In this example, the question is at which share of Ni replaced by Ru the volume per atom of NiSi2 (fluorite) reaches 14.7 Å³, within 0.1 Å³. To answer it, we run calculations with PBE in VASP 6.6.1. For this question, the allowed settings are 0, 50, 75 and 100 %. A run at any other setting is not possible.

At 100 %, the first run comes out at 15.2 Å³. With the first run at the end of the range and its value too high, the settings on one side are all that is left. The run with 50 % gives 14.3 Å³. Next, we draw a straight line through the last two points. It meets the target near 72 %, so we run at 75 %, the closest setting, and get 14.7 Å³. Here the result matches the target of 14.7 Å³ within the tolerance, and the search ends.